We sought, among 15 lead-doped crystals, a crystal with a substitution energy of 5.18 eV, within 0.10 eV. The substitution energy was calculated for one candidate at a time with PBEsol in VASP. For reference, the values of distance to the site's neighbours obtained in earlier calculations are summarised below for all candidates.

| candidate | crystal structure | defect | mean distance to neighbours (Å) |
|---|---|---|---|
| SrAgAs | P6_3/mmc | Pb-doped, cell of 24 atoms | 2.8249 |
| Al4GaSb4P | R3m | Pb-doped, cell of 40 atoms | 2.8325 |
| Sr2SnS4 | Ama2 | Pb-doped, cell of 28 atoms | 2.5061 |
| GaAlAs2 | P3m1 | Pb-doped, cell of 36 atoms | 2.7508 |
| Sb | R-3m | Pb-doped, cell of 32 atoms | 3.1409 |
| YCuO2 | R-3m | Pb-doped, cell of 28 atoms | 2.3383 |
| TiAlCo4 | F-43m | Pb-doped, cell of 24 atoms | 2.8222 |
| Li2AlAg | F-43m | Pb-doped, cell of 32 atoms | 2.8197 |
| In2Pt8As | P4/mmm | Pb-doped, cell of 44 atoms | 2.8697 |
| Sc3AlN4 | I4/mmm | Pb-doped, cell of 32 atoms | 2.3618 |
| InBr | Cmcm | Pb-doped, cell of 24 atoms | 3.2675 |
| Nb6AlGa | Pm-3 | Pb-doped, cell of 32 atoms | 2.9625 |
| Ba4Bi3 | I-43d | Pb-doped, cell of 28 atoms | 3.7302 |
| KNa2BN2 | I4/mmm | Pb-doped, cell of 30 atoms | 2.6637 |
| AlAgS2 | I-42d | Pb-doped, cell of 32 atoms | 2.6517 |

Earlier results for lead-doped crystals show that those with a larger distance to the site's neighbours mostly have a lower substitution energy, and this trend was used to guide the choice of candidates.

1. The calculation for Pb-doped Al4GaSb4P, the first candidate, gives 0.92 eV.
2. The result is under the target, so we moved to Pb-doped Sc3AlN4, a crystal with a smaller distance to the site's neighbours (2.3618 Å). Its value is 5.16 eV.

This is the crystal sought, identified after two runs.